Screening of crystals of three elements for a prescribed volume per atom

From 14 crystals of three elements, a crystal with a volume per atom of 30.2 Å³, within 0.6 Å³, is to be found. Candidates are calculated singly with vdW-DF in SIESTA.

For each candidate, the known mean atomic mass is given in the following table.

<table>
<tr><th>candidate</th><th>mean atomic mass (u)</th></tr>
<tr><td>PbTiO3 (P4mm)</td><td>61</td></tr>
<tr><td>Cu2P2O7 (C2/m)</td><td>27</td></tr>
<tr><td>AlBN2 (P3m1)</td><td>16</td></tr>
<tr><td>Ir3RuO8 (Immm)</td><td>67</td></tr>
<tr><td>VWO5 (Cc)</td><td>45</td></tr>
<tr><td>Ti2N2O (Cmc2_1)</td><td>28</td></tr>
<tr><td>LaAuSe2 (Pnnm)</td><td>123</td></tr>
<tr><td>LaScO3 (I4/mcm)</td><td>46</td></tr>
<tr><td>ZrNbC2 (P4/mmm)</td><td>52</td></tr>
<tr><td>HfTaC2 (P-4m2)</td><td>96</td></tr>
<tr><td>LaZnAg (P-6m2)</td><td>104</td></tr>
<tr><td>CsReO4 (I4_1/amd)</td><td>64</td></tr>
<tr><td>WSi2C3 (P3m1)</td><td>46</td></tr>
<tr><td>Zr3HfS8 (P-4m2)</td><td>59</td></tr>
</table>

For crystals of three elements, earlier calculations indicate that the volume per atom is mostly larger where the mean atomic mass is higher. Candidates are selected with this in mind.

The search starts with AlBN2, for which 8.5 Å³ is obtained.

Too low. A higher mean atomic mass is chosen next, that of LaAuSe2 (123 u), which yields 30.4 Å³.

This matches 30.2 Å³ within the tolerance, so the search is concluded with this crystal.